Target electron affinity for MgO (rock salt) and the thickness of a film with (110) faces that yields it

Search for MgO (rock salt): at what thickness of a film with (110) faces is the electron affinity equal to 2.580 eV, within 0.010 eV? Each run is a PBE calculation in VASP 6.6.1. Runs are available only at 4.5, 9, 13.5 and 18 Å.

First run: 9 Å, giving 2.675 eV. The result is too high. One point does not give a direction. So the next run is at 4.5 Å, giving 3.232 eV.

Moving in that direction does not help. At 13.5 Å, on the other side, the result is 2.581 eV. That is close enough to 2.580 eV. Search done after three runs.